Among 13 crystals of space group P2, one with a bulk modulus of 172.0 GPa (tolerance 6.0 GPa) is sought. The bulk modulus is calculated candidate by candidate using PET-OMat-S in UPET 0.3.1. Each candidate's volume per atom is already known from earlier work and is given in the table below.

```
candidate      volume per atom (Å³)
WMoSi4                         13.6
HfTa2Si2Ge4                    16.3
MgZnW2O8                       11.5
Cd6TeSe3S2                     26.2
MgHgW2O8                       12.7
Si4GeSn3                       26.2
Ti2Al5Ag                       16.6
Mn2Fe2Ni7Pt5                   12.9
TaNbWSi6                       14.3
HfTiTa2Si8                     14.9
ZnAgAuGeTe4                    31.2
ZrHfTi2Si4Ge4                  16.3
MgCdW2O8                       12.4
```

In earlier results for crystals of space group P2, those with a larger volume per atom have mostly had a lower bulk modulus. This trend, which holds for crystals of space group P2, is used to guide the choice.

The first calculation, for TaNbWSi6, gives a bulk modulus of 191.0 GPa. The result exceeds the target, so a crystal with a larger volume per atom is needed. Ti2Al5Ag, with 16.6 Å³, gives 95.6 GPa. Drawing a straight line through the two latest results gives a volume per atom of about 14.8 Å³. HfTiTa2Si8, with 14.9 Å³, is the nearest of those remaining and gives 158.5 GPa. Search closed after three runs. On the evidence gathered, the wanted volume per atom should lie between 14.3 Å³ and 14.9 Å³. None of the candidates not yet calculated falls in that window. Of those calculated, HfTiTa2Si8 came nearest, at 158.5 GPa.